Locating a prescribed effective electron mass among crystals of three elements

We seek, among 11 crystals of three elements, one whose effective electron mass is 0.44 mₑ within 0.02 mₑ, calculating the effective electron mass of one candidate at a time with PBEsol+D3(BJ) in GPAW 26.7.0. Structural relaxation was done separately, with PBEsol.

For each candidate, the minimum direct gap is already available from earlier calculations:

```
candidate        minimum direct gap (eV)
IClO (R-3)                         1.399
BaIF (P4/nmm)                      3.768
Cd3Te2Se (Imm2)                    0.469
GaIn4P5 (Imm2)                     0.706
LiInS2 (P3m1)                      0.535
Al2InSb3 (P3m1)                    0.656
Al2InP3 (P3m1)                     1.842
ZnSiO3 (C2/m)                      2.825
AlBN2 (P3m1)                       4.992
MgCd2Se3 (Imm2)                    1.090
RbAgO (P4/nmm)                     0.718
```

Among crystals of three elements, a larger minimum direct gap has mostly gone with a larger effective electron mass in earlier results. The choice of candidate follows this trend. The first candidate is LiInS2. Its effective electron mass: 0.17 mₑ. Below the target, so the choice moves to a larger minimum direct gap. Al2InP3 (1.842 eV) gives 0.34 mₑ. Linear estimate from the last two results: minimum direct gap about 2.611 eV. Closest remaining candidate: ZnSiO3, at 2.825 eV. Result: 0.33 mₑ. Result for ZnSiO3: further from the target, against expectation from minimum direct gap. The search continues nonetheless. Since the last result is too low, the next candidate has a larger minimum direct gap: BaIF, at 3.768 eV, giving 0.45 mₑ. The target is 0.44 mₑ, and this crystal meets it. Total: four runs.